# Selecting from crystals of two elements by target minimum direct gap

Target: a minimum direct gap of 1.59 eV, within 0.20 eV, among 14 crystals of two elements. Each candidate is calculated in turn using r2SCAN+D3(BJ)+SOC in the unnamed code. For each candidate, the volume per atom from earlier calculations is as follows.

```
candidate           volume per atom (Å³)
WS2 (R3m)                          17.95
BP (R-3m)                          11.57
Sn3N4 (I-43d)                      14.65
TiO2 (P4_2/mnm)                    10.32
SiO2 (P4_2/mnm)                     7.73
HfO2 (P4_2/mnm)                    12.48
ZnO (zinc blende)                  11.68
SiSn (P6_3mc)                      26.84
MgTe (rock salt)                   25.75
ZnSe (zinc blende)                 22.36
GeO2 (P4_2/mnm)                     9.24
ZnTe (zinc blende)                 28.06
SnO2 (P4_2/mnm)                    12.00
InP (R-3m)                         25.52
```

Earlier results for crystals of two elements show that those with a larger volume per atom mostly have a smaller minimum direct gap, which guides the choice.

1. First comes InP. Its minimum direct gap is 0.95 eV.
2. The last result is too low, so a crystal with a smaller volume per atom comes next: WS2, at 17.95 Å³. It gives 1.72 eV.

That matches the target of 1.59 eV within the tolerance, so this is the crystal looked for, found after two runs.